The search concerns which of 13 crystals that contain oxygen has a band gap of 3.275 eV to within 0.200 eV. Candidates are evaluated one by one using PBE+D3(BJ) in GPAW 26.7.0. Prior to these calculations, all structures were relaxed with PBE. The following table gives the mean atomic mass of each candidate, which is known in advance.

\begin{tabular}{lrr}
\hline
candidate & structure & mean atomic mass (u) \\
\hline
ZnO & rock salt & 41 \\
GaInBi2O6 & R3 & 70 \\
CO2 & C222\_1 & 15 \\
SiO2 & C222\_1 & 20 \\
Al3GaO6 & Cm & 25 \\
ZnGeO3 & R-3 & 37 \\
LiInO2 & I4\_1/amd & 38 \\
Al3GaO6 & R32 & 25 \\
GeO2 & C222\_1 & 35 \\
Lu2AlGaO6 & R3 & 54 \\
SnO2 & Fd-3m & 50 \\
AlInO3 & R3 & 38 \\
GaIn3O6 & R3 & 51 \\
\hline
\end{tabular}

Earlier results for crystals that contain oxygen show that a higher mean atomic mass mostly goes with a smaller band gap, and this trend is used to guide the choice of candidates.

Calculation of the first candidate, Al3GaO6 (Cm), gives 3.553 eV. Since this result is too high, a crystal with a higher mean atomic mass is selected next: GeO2, with 35 u, which gives 3.288 eV. This result is within the tolerance, so this crystal was identified as the one sought.